At which biaxial strain in the (001) plane does the mean nearest-neighbour distance of Mg7SiN6 (Ibam) reach 1.977 Å, within 0.002 Å? We answer this with MACE-MPA-0+D3(BJ) calculations in MACE 0.3.16. Runs can be performed at -1.6, -0.8, 0, +0.8 and +1.6 %, but not at any intermediate setting.

Our first run is at 0 % and gives 1.966 Å. The result so far is too low. Since stretching a crystal usually moves its atoms apart, we move to +1.6 %, which gives 1.982 Å.

The last two runs suggest, on a straight line, a setting of about +1.10 %. We use +0.8 % and get 1.974 Å. We close the search with +0.8 % as the best setting, at 1.974 Å, though it is outside the tolerance. The target of 1.977 Å lies between the results for the neighbours +0.8 % and +1.6 %, and a straight line between them meets it at about +1.10 %.